This section determines the pressure that gives HfTi3O8 (C222) a lattice parameter c of 5.378 Å, within 0.002 Å, from PBEsol calculations in GPAW 26.7.0. The available settings are limited to 0, 4, 8, 12 and 16 GPa.

We start at 0 GPa and obtain 5.419 Å. The current value is too high. Since pressure usually shortens the lattice parameters, the next run uses 4 GPa and gives 5.401 Å. The last two runs define a straight line that meets the target at about 9.1 GPa. We therefore calculate at 8 GPa, the nearest option, which gives 5.388 Å. From a straight line through the two most recent runs, the target lies at roughly 11.1 GPa. At 12 GPa, the closest available setting, we find 5.377 Å. This value is within the tolerance, which ends the search.

The following table collects every run from this section, in the order of execution.

| pressure (GPa) | c (Å) |
|---|---|
| 0 | 5.419 |
| 4 | 5.401 |
| 8 | 5.388 |
| 12 | 5.377 |